To identify which of 13 point defects in crystals that contain carbon reaches a maximum gap near the Fermi level of 3.114 eV, within 0.100 eV, the candidates are calculated in turn with r2SCAN in the unnamed plane-wave code. The table below lists the distance to the site's neighbours of the candidates as known from earlier calculations.

```
candidate     crystal structure                                                              defect  mean distance to neighbours (Å)
LiH3C3N3ClO3                R3m                                           S-doped, cell of 56 atoms                            2.092
BC2N                     P222_1  P-doped, −0.8% biaxial strain in the (010) plane, cell of 32 atoms                            1.745
Si3SnC4                   P-43m                                          Bi-doped, cell of 64 atoms                            2.158
CN                         Pnnm                                           B-doped, cell of 32 atoms                            1.539
CsAgC2                 P4_2/mmc                                          As-doped, cell of 32 atoms                            1.734
HfSi5C6                      Pm                                           B-doped, cell of 24 atoms                            1.992
TiSiC2                       Cm                                           N-doped, cell of 40 atoms                            1.933
KCSN                       Pbcm                                           P-doped, cell of 32 atoms                            1.588
AgBC4N4                   P-43m                                          Ga-doped, cell of 40 atoms                            1.948
Sc4C3                     I-43d                                          Na-doped, cell of 28 atoms                            2.452
AgCSN                      C2/c                                          Sb-doped, cell of 32 atoms                            2.108
Na2CO3                     C2/m                                                             12.5% B                            1.354
Si4GeC5                     R3m                                           B-doped, cell of 40 atoms                            1.783
```

For point defects in crystals that contain carbon, a larger distance to the site's neighbours has mostly been found together with a smaller maximum gap near the Fermi level. The next candidate is chosen on this basis.

N-doped TiSiC2 is calculated first and yields 1.235 eV. The value lies below the target. The next candidate, B-doped CN, has a smaller distance to the site's neighbours (1.539 Å) and yields 3.626 eV. Linear estimation from the last two results gives a distance to the site's neighbours of about 1.623 Å. The nearest remaining candidate, P-doped KCSN (1.588 Å), is calculated and gives 3.070 eV. With this result, the search is concluded. This crystal meets the target.